Pressure required for a target maximum zone-centre phonon frequency without LO shift of PbSe (rock salt)

The pressure is sought at which PbSe (rock salt) has a maximum zone-centre phonon frequency without LO shift of 99 cm⁻¹ within 2 cm⁻¹. Each run is a PBEsol calculation in Quantum ESPRESSO. Settings other than 0, 2, 4, 6 and 8 GPa are not available.

Starting at 0 GPa gives 49 cm⁻¹. The first run sat at one end of the settings and fell short of the target. Only one side is left to search, so 4 GPa comes next, with 80 cm⁻¹. The last two runs, joined by a straight line, reach the target at about 6.5 GPa. The run at 6 GPa, the nearest setting, yields 89 cm⁻¹. A linear estimate from the last two runs puts the target near 8.2 GPa. The closest setting available is 8 GPa, which gives 98 cm⁻¹. The result is within the tolerance, so the search stops here, after four runs.